It is to be determined at which share of Mg replaced by Ca the mean nearest-neighbour distance of MgH2 (rutile) is 2.13 Å, with a tolerance of 0.05 Å. PBEsol calculations in VASP are used for this. Calculations can be carried out only at the following settings: 0, 25, 50 and 100 %.

A first run was made at 50 %, giving 1.98 Å. This value is too low, and from a single run the direction of the correction cannot be told, so a second run was made at 100 %. It gave 2.22 Å. Between the neighbouring settings 50 % and 100 %, the results pass the target of 2.13 Å, yet neither is within the tolerance. It is estimated by linear interpolation that the target is reached at about 81 %. The closest value obtained is 2.22 Å, with 100 %.